Search over compressive stress along z for a target band gap of Rh2O3 (tetradymite)

The question addressed was at what compressive stress along z the band gap of Rh2O3 (tetradymite) would be 0.16 eV, with a tolerance of 0.01 eV. It was answered by a series of r2SCAN+rVV10 calculations in the unnamed plane-wave code. Only the settings -2, 0, 1 and 5 GPa were accessible to the calculations.

The initial setting was 0 GPa, for which 0.26 eV was obtained. The result exceeded the target. With only one run, the direction of change was not yet known, so a further run was made at 5 GPa, which gave 0.16 eV. This value satisfied the tolerance set for the target, and the search finished after two runs in total.